The question is this. At which biaxial strain in the (110) plane does the volume per atom of V2CN (P4/mmm) reach 8.77 Å³, within 0.02 Å³? We answer it with calculations using PET-OMat-S in UPET. Runs can only be made at -2.4, -1.6, -0.8 and 0 %.

A first calculation at 0 % gives 8.89 Å³. Here the result is too high. Since stretching a crystal usually gives it more volume, we can tell where to look rather than guess. The next run uses -1.6 %, and it yields 8.68 Å³.

A linear estimate from the last two runs puts the target at about -0.91 %. The closest setting we can use is -0.8 %, and it gives 8.78 Å³. That value is near enough to the target, so we stop after three runs.